The aim was to find which of 11 crystals of three elements had a minimum direct gap of 1.3 eV, within 0.1 eV. The minimum direct gap was calculated with PBEsol+D3(BJ) in VASP, one candidate at a time.

The following table gives the mean nearest-neighbour distance of the candidates, as found in earlier calculations.

```
candidate         structure  mean nearest-neighbour distance (Å)
Al5InN6                P31m                                 1.90
GaAlAs2                P3m1                                 2.43
ZnBeS2                P-4m2                                 2.15
SrSnO3                 Imma                                 2.13
Cd5TeSe4              I-4m2                                 2.63
SrSnO3     cubic perovskite                                 2.19
Mg2SbN3              Cmc2_1                                 2.00
GaBP2                 P-4m2                                 2.09
In2SeS                  R3m                                 2.57
ZnCd3Se4              P-43m                                 2.50
GaAlSb2              Pmn2_1                                 2.62
```

Earlier results for crystals of three elements had shown that those with a larger mean nearest-neighbour distance mostly had a smaller minimum direct gap. This guided the choice of candidates. The first candidate, ZnCd3Se4, gave a minimum direct gap of 0.7 eV. Since the value was below the target, the search moved to a smaller mean nearest-neighbour distance with SrSnO3 (cubic perovskite), at 2.19 Å, which gave 2.4 eV. A linear estimate through the last two results suggested a mean nearest-neighbour distance near 2.39 Å. The nearest remaining candidate, GaAlAs2 at 2.43 Å, yielded 0.8 eV. After three runs, the search was closed with no crystal found. The guiding rule and the earlier results placed the mean nearest-neighbour distance of the wanted crystal between 2.19 Å and 2.43 Å. No candidate left to try lay in this interval. The nearest value obtained was 0.8 eV, for GaAlAs2.